Which of 9 crystals that contain zirconium has a band gap of 5.32 eV, within 0.20 eV? To answer this, we calculated the band gap of the candidates one at a time, with r2SCAN in the unnamed code.

The table below lists the shortest interatomic distance of the candidates, taken from calculations carried out earlier.

| candidate | structure | shortest distance (Å) |
|---|---|---|
| ZrS2 | fluorite | 2.71 |
| ZrO2 | fluorite | 2.20 |
| ZrO2 | P4_2/nmc | 2.07 |
| ZrO2 | P2_1/c | 2.05 |
| ZrSi2 | Cmcm | 2.39 |
| Zr3Si2 | P4/mbm | 2.45 |
| PbZrO3 | Amm2 | 2.02 |
| ZrSiO4 | I4_1/amd | 1.62 |
| ZrN | rock salt | 2.29 |

Within crystals that contain zirconium, earlier results show the shortest interatomic distance and the band gap moving in opposite directions for the most part, with a larger shortest interatomic distance mostly meaning a smaller band gap, and this informed the order of the search. Our starting point was ZrO2 (P2_1/c), for which the calculation gave 4.16 eV. As that fell short of the target, PbZrO3 followed, a crystal with a smaller shortest interatomic distance (2.02 Å), and it gave 3.12 eV. The result for PbZrO3 moved away from the target, contrary to the rule of thumb, so the shortest interatomic distance is evidently not all that counts. We continued the search from there. With the value below the target, we moved to ZrSiO4, whose shortest interatomic distance of 1.62 Å is smaller, and found 5.25 eV. This is the crystal that was sought, so the search ended here after three runs.